The task here is to find the pressure at which the volume per atom of CuAgSe (Cmcm) comes to 19.2 Å³, within 0.3 Å³. We answer it by calculation with PBEsol in GPAW. For this question the available settings are 0, 10, 15 and 20 GPa, and the answer must be drawn from among them.

We begin at 10 GPa and obtain 15.0 Å³.
The value so far is too low. Since pressure lowers the volume per atom, the next setting lies on the side that corrects this, and it is 0 GPa. It gives 19.2 Å³.
The target of 19.2 Å³ is thus met within the tolerance, and the search ends.